### A crystal with a chosen density, picked from crystals that contain palladium

Search over 10 crystals that contain palladium for a density of 12.381 g/cm³, within 0.200 g/cm³. Method: LAK. Program: VASP. One candidate per run.

Candidates and their known mean atomic mass:

```
candidate             mean atomic mass (u)
Mg3Pd (Cu3Au type)                   44.83
HfPd3 (Cu3Au type)                  124.44
Cu3Pd (Cu3Au type)                   74.26
HfAlPd2 (P6_3/mmc)                  104.58
AlPd (CsCl type)                     66.70
NiPdSi2 (Pmc2_1)                     55.32
Ca2PdO3 (Immm)                       39.10
Ga2Pd (antifluorite)                 81.96
Al2Pd (antifluorite)                 53.46
NiPdPt2Si4 (Pm)                      83.45
```

In earlier data on crystals that contain palladium, candidates whose mean atomic mass is higher mostly also have a density that is higher. The next pick relies on this. Run 1 is NiPdSi2. Its density comes out as 6.687 g/cm³. Too low. Next is a crystal with a higher mean atomic mass, HfAlPd2 at 104.58 u. Result: 9.961 g/cm³. This is too low. The next candidate is HfPd3, whose mean atomic mass is higher, at 124.44 u. It gives 12.376 g/cm³. This is the one that was looked for, with the target of 12.381 g/cm³ met.